Data on ZrPtS4 (P2/c): volume per atom versus pressure

The search described below seeks the pressure at which ZrPtS4 (P2/c) has a volume per atom of 19.5 Å³, within 0.1 Å³, with every run done with PBE+D3(BJ) in the unnamed plane-wave code. Runs are available at 0, 1, 2 and 4 GPa and at no other settings, which means the setting in question can only be one of these.

A first calculation at 0 GPa yields 20.1 Å³. It is known that pressure lowers the volume per atom. With the current value too high, this pointed the search toward 2 GPa, and the run there gave 19.1 Å³. Drawing a straight line through the two most recent points puts the target at roughly 1.2 GPa, and the run at 1 GPa, the nearest available setting, yields 19.5 Å³. This lies within the tolerance, so the search ends here after three runs.